**Going through crystals that contain tellurium to match an effective hole mass**

The goal is to find, among 11 crystals that contain tellurium, one with an effective hole mass of 0.157 mₑ to within 0.010 mₑ. We compute the effective hole mass candidate by candidate, using LDA in CP2K.

Here is the minimum direct gap for every candidate, taken from earlier calculations:

\begin{tabular}{lrr}
\hline
candidate & structure & minimum direct gap (eV) \\
\hline
Zn4HgTe5 & R3m & 0.56 \\
Zn3HgTe4 & Amm2 & 0.66 \\
Sc2Te2Se & R3m & 0.97 \\
Al4TeSe2S & P3m1 & 1.33 \\
AsTeI & P3m1 & 1.08 \\
Ga4TeSeS2 & Pm & 1.53 \\
AsPTe2Se & R3m & 0.42 \\
Ge2Bi2Te5 & P-3m1 & 0.41 \\
Bi2Te2S & R3m & 0.40 \\
Pb5Te4S & C2/m & 0.45 \\
Ga8Te2Se3S3 & P3m1 & 0.47 \\
\hline
\end{tabular}

We can lean on earlier results here. For crystals that contain tellurium, a larger minimum direct gap mostly comes with a larger effective hole mass.

Starting with Bi2Te2S, we get an effective hole mass of 0.083 mₑ. This undershoots. The search turns to Zn3HgTe4, whose minimum direct gap is larger at 0.66 eV. The result is 0.126 mₑ. Drawing a straight line through these two points, the target falls near a minimum direct gap of 0.85 eV. Closest among the remaining crystals is Sc2Te2Se (0.97 eV), which gives 0.233 mₑ. Between 0.66 eV and 0.97 eV: that's the minimum direct gap the wanted crystal should have, judging by the results and the rule we followed. Unfortunately, none of the untried candidates has a minimum direct gap in that interval, so there's nothing left to pick. Of the three runs we made, the one that got nearest was for Zn3HgTe4, at 0.126 mₑ.